Protocol: setting the volume per atom of SrO (rock salt) through the share of Sr replaced by Ca

Target: a volume per atom of 16.74 Å³ for SrO (rock salt), within 0.20 Å³, reached by adjusting the share of Sr replaced by Ca. Method: PBEsol, in the unnamed code. We can perform runs at 0, 25, 50, 75 and 100 %, but at no other settings.

The first run, at 50 %, gives 15.29 Å³. The value lies below the target, and a single point does not tell the direction, so we try 75 % next and obtain 14.45 Å³. From the last two results a linear estimate of 7 % follows. The nearest available setting to this is 0 %, which gives 16.80 Å³. The target is reached at 0 %, where the calculation gives 16.80 Å³. In all, three runs were made.